**Searching crystals that contain hafnium for a chosen formation energy**

Here we look for a crystal with a formation energy of -0.968 eV/atom, within 0.090 eV/atom, among 11 crystals that contain hafnium. One candidate at a time is calculated with PBE using Quantum ESPRESSO.

As a starting point, the known mean atomic mass of every candidate is listed in the table below.

| candidate | structure | mean atomic mass (u) |
|---|---|---|
| ZrHf2N2 | R-3m | 95.24 |
| Zr3HfSe8 | R-3m | 90.33 |
| HfTiS4 | I-4m2 | 59.10 |
| ZrHfSi2O8 | I-4m2 | 37.82 |
| HfTiS4 | P-4m2 | 59.10 |
| Sr2HfTiO6 | Amm2 | 49.76 |
| Zr4HfO10 | R-3m | 46.89 |
| HfMoP2 | Imm2 | 84.10 |
| HfTiO4 | P-42_1m | 48.39 |
| SrCaHf2O6 | P4/mmm | 58.07 |
| Zr2HfTiO8 | P-4m2 | 44.73 |

What do earlier results for crystals that contain hafnium tell us? Mostly, a higher mean atomic mass goes together with a higher formation energy, and we will let this guide the choice.

We begin with ZrHfSi2O8. Its calculated formation energy is -3.127 eV/atom. That falls short, so the next candidate is HfMoP2, with a higher mean atomic mass of 84.10 u. Its result is -0.938 eV/atom. That value is close enough to the target of -0.968 eV/atom, and this crystal is the one the search was after. It took two runs.